The question is which of 9 crystals of space group Immm reaches a longitudinal speed of sound of 6.55 km/s to within 0.10 km/s. Candidates are calculated one after another with r2SCAN in the unnamed code. For each candidate, the mean nearest-neighbour distance is already available from previous calculations, as follows.

```
candidate  mean nearest-neighbour distance (Å)
Sc4AlN5                                  2.176
Sc2Se3                                   2.687
Ti2GeSnO8                                1.926
VNi2                                     2.494
Mg2SnS3                                  2.624
PdW2B2                                   2.071
Sc4InN5                                  2.236
VPd2                                     2.680
Sc4GaN5                                  2.202
```

Earlier work on crystals of space group Immm shows that a larger mean nearest-neighbour distance is mostly found together with a lower longitudinal speed of sound, and this is used to direct the search. The first candidate is Mg2SnS3, and its longitudinal speed of sound comes out at 5.80 km/s. Since the value lies below the target, VNi2 is chosen for its smaller mean nearest-neighbour distance of 2.494 Å. Its result is 6.56 km/s. This crystal meets the target of 6.55 km/s, which concludes the search after two runs.